Task: determine the biaxial strain in the (001) plane for which the density of states near the Fermi level of SrNi2As2 (I4/mmm) equals 0.55 states/eV per atom to within 0.01 states/eV per atom, using PBE calculations in CP2K 2026.2. Calculations can only be run at the following settings: -2.4, -1.2, 0, +1.2 and +2.4 %.

The first run, at −2.4 %, gives 0.73 states/eV per atom.

The first run, at the outermost setting, gave a value that is too high. With that, the search can only move in one direction. Next comes 0 %, with a result of 0.65 states/eV per atom.

A straight line through the two latest results meets the target near +3.0 %, so the next run is at +2.4 %: 0.56 states/eV per atom.

That lies within the tolerance, and the search is complete after three runs.